We determine the biaxial strain in the (0001) plane at which the density of Al3AsP2 (P3m1) reaches 2.891 g/cm³ within 0.005 g/cm³, using LDA calculations in GPAW. Runs are available at 0, +0.8, +1.6 and +2.4 % and at no intermediate values.

We start at +0.8 % and obtain 2.861 g/cm³.

The value so far is too low. Since stretching a crystal usually lowers its density, the next run uses 0 % and gives 2.894 g/cm³.

Agreement with the target of 2.891 g/cm³ is within the tolerance, which concludes the search after two runs.

The interpolated setting for exactly 2.891 g/cm³ is about +0.073 %.